### Finding the share of Zn replaced by Cd that gives ZnS (zinc blende) the wanted shear modulus

The task here is to find the share of Zn replaced by Cd at which ZnS (zinc blende) has a shear modulus of 29.5 GPa, allowing 0.8 GPa either way. The calculations use PBE in VASP 6.6.1. I can only run the calculation at the following settings: 0, 25, 50, 75 and 100 %.

At 75 % the calculation gives 20.2 GPa. The value is too low. With only one run I cannot tell in which direction to move, so I try 50 % next and obtain 23.9 GPa. The last step went the right way but not far enough, so I go further, to 25 %. It gives 28.1 GPa. Going in the same direction, I try 0 % next, since the last step did not go far enough. It gives 31.9 GPa. I have to stop here without a setting that works. The target, 29.5 GPa, falls between the results for 0 % and 25 %, and these are adjacent settings. The nearer result belongs to 25 % (28.1 GPa). Linear interpolation gives about 16 % for the target.